Target mean nearest-neighbour distance of CoPtO2 (R-3m): scan over thickness of a film with (11-20) faces

We searched for the thickness of a film with (11-20) faces that brought the mean nearest-neighbour distance of CoPtO2 (R-3m) to 1.946 Å, within 0.002 Å, using MACE-MPA-0 calculations in MACE. The available settings were 4.3, 5.7, 7.1 and 8.6 Å, and no runs were made at other values.

A first run was made at 8.6 Å. It gave 1.950 Å. The opening run sat at one end of the range of settings, and its result was too high. That left settings on one side only, and the run at 7.1 Å that followed gave 1.945 Å. The value fell within the tolerance around the target of 1.946 Å, which ended the search.